## The maximum lasting d-shell moment of crystals that contain tin: a screening for a target value

The question is which of 15 crystals that contain tin has a maximum lasting d-shell moment of 2.5 μB, to within 0.1 μB. Candidates are calculated one after the other with PBEsol+DMFT in w2dynamics. All calculations start from structures that had been relaxed with r2SCAN. The calculations assume a paramagnet at 600 K. Previous calculations have determined the maximum instantaneous d-shell moment of all candidates. The table gives these results.

```
candidate       structure  max. instantaneous moment of a d shell (μB)
Ni4Sn2BiSb         I4/mmm                                        0.959
Ga4Co6GeSn3            C2                                        1.379
Fe2NiSn             F-43m                                        2.724
CoAuSn4            P4/mmm                                        1.363
Ni3Sn          Cu3Au type                                        0.986
V2SnC            P6_3/mmc                                        1.819
Ni5AuSn6              R-3                                        0.975
InNiSn             I4/mmm                                        0.940
MnCuAgSnSe4           I-4                                        4.555
NbRhSn       half-Heusler                                        1.740
Pd3Sn          Cu3Au type                                        0.673
CoCuSn4            P4/mmm                                        1.355
MnNi6Sn             Fm-3m                                        3.822
SrCaCo8Sn4           I422                                        1.532
FeNi6Sn            P4/mmm                                        2.797
```

The choice among candidates rests on a trend seen earlier for crystals that contain tin. There, a larger maximum lasting d-shell moment mostly accompanies a larger maximum instantaneous d-shell moment.

The first candidate is Ni3Sn. Its maximum lasting d-shell moment comes out as 0.1 μB. This result is too low. A crystal with a larger maximum instantaneous d-shell moment is taken next. This is FeNi6Sn, with a maximum instantaneous d-shell moment of 2.797 μB, and it gives 2.6 μB. This is the crystal that was looked for. No further candidate needs to be examined.